# The share of Al replaced by Ti at which AlRu (CsCl type) reaches a target density of states near the Fermi level

The task: find the share of Al replaced by Ti at which AlRu (CsCl type) has a density of states near the Fermi level of 0.282 states/eV per atom, to within 0.020 states/eV per atom. We compute with PBE in GPAW. Before these calculations, PBEsol relaxes the crystal structures. Only 0, 33.3, 66.7 and 100 % are available as settings for the runs.

The first run, at 33.3 %, gives 0.599 states/eV per atom. That is too high, and one run does not show which way to go, so we try 66.7 %. It gives 0.455 states/eV per atom. The last step went the right way but not far enough, so we go on to 100 %. It gives 0.288 states/eV per atom. We accept this result, since it falls within the tolerance around the target 0.282 states/eV per atom. The search ends after three runs.